To find the strain along [111] under uniaxial stress that brings the density of AlIr (CsCl type) to 13.89 g/cm³ (within 0.01 g/cm³), I ran a series of LDA calculations with VASP. You can't pick an arbitrary value here. Runs are possible only at -3, -2, -1 and 0 %.

The run at 0 % is the starting point, and it yields 13.78 g/cm³.

The value so far is too low. Since stretching a crystal usually lowers its density, the next setting to try is -1 %, and that gives 13.85 g/cm³.

Drawing a straight line through the last two points puts the target near -1.6 %. The closest setting I can use is -2 %, and it gives 13.91 g/cm³.

Neither -2 % nor -1 % is within the tolerance, although the target of 13.89 g/cm³ sits between their results and no setting lies between them. The closest result belongs to -2 %: 13.91 g/cm³. A linear estimate places the target at about -1.7 %.